Consider 14 crystals of four elements. Using SevenNet-0 in SevenNet 0.13.0, we calculate the maximum zone-centre phonon frequency without LO shift candidate by candidate until one reaches 756.33 cm⁻¹ within 20.00 cm⁻¹.

The table below lists, for each candidate, the volume per atom obtained in earlier calculations.

```
candidate  structure  volume per atom (Å³)
ZrTiGe2O6       Pmm2                  13.6
WMoSi3Ge        Amm2                  14.1
K6IBrO2       P4/mmm                  30.2
GaInBN3         I4mm                  10.4
YTi2CuO6      Pmn2_1                  11.6
SrRu2PbO6     P4/mmm                  12.7
ZrRuPb2O6      Fm-3m                  13.7
BaZrAl2O6        R32                  11.1
Nb4BTe2C       P-3m1                  16.8
Cd2SiGeO6         R3                  11.3
KLi2AuO2        I4mm                  15.2
Sc2SnPbO6     P4/mmm                  13.7
HfGe2SnO8       Cmmm                  11.2
La2AlGaO6       C2/m                  11.7
```

Earlier results for crystals of four elements show that volume per atom and maximum zone-centre phonon frequency without LO shift mostly move in opposite directions, so that a larger volume per atom tends to go with a smaller value of maximum zone-centre phonon frequency without LO shift. We use this to guide the choice among the candidates.

We start with YTi2CuO6, for which the calculation gives 687.82 cm⁻¹.

This is too low, so we turn to a crystal with a smaller volume per atom: GaInBN3, whose volume per atom is 10.4 Å³. It gives 1141.68 cm⁻¹.

From a linear estimate through the last two results, the target should lie at a volume per atom near 11.4 Å³. Of the candidates still open, Cd2SiGeO6 at 11.3 Å³ is nearest. It gives 700.89 cm⁻¹.

Since the result is too low, we choose BaZrAl2O6, whose volume per atom of 11.1 Å³ is smaller. The calculation gives 755.13 cm⁻¹.

We have therefore found the crystal we were looking for, after four runs in total.